Which of these 10 crystals of four elements has a degree of spin polarisation near the Fermi level of 60.90 %, within 2.00 %? The degree of spin polarisation near the Fermi level is calculated with LDA in VASP, one candidate at a time.

To guide the choice, the mean atomic mass is known for all candidates:

```
candidate  structure  mean atomic mass (u)
La2AlFeO6     P4/mmm                 45.66
FeCoNiPt        Pmmm                 92.14
Y2MnAlO6      P4/mmm                 35.57
MnAlBi2O6     P4/mmm                 59.59
CoNiCuPt        Pmmm                 94.06
Sc2MnAlO6     P4/mmm                 26.78
TiVPb2Se6       Pmm2                 98.70
Lu2MnAlO6     P4/mmm                 52.79
MnCoNiPt        Pmmm                 91.91
TiVPb2S6        Pmm2                 70.56
```

Earlier results for crystals of four elements show that those with a higher mean atomic mass mostly have a lower degree of spin polarisation near the Fermi level, which helps guide the choice.

The first candidate is Sc2MnAlO6, and its degree of spin polarisation near the Fermi level comes out as 73.52 %.

That is too high, so the next candidate has a higher mean atomic mass: Y2MnAlO6, with 35.57 u. It gives 79.99 %.

The result for Y2MnAlO6 moved away from the target, against the rule of thumb, so the mean atomic mass is not all that counts. The search goes on. To bring the value down, a crystal with a higher mean atomic mass is needed. MnAlBi2O6, with a mean atomic mass of 59.59 u, gives 59.05 %.

The result falls within the tolerance, so this crystal is the answer and no more candidates need checking.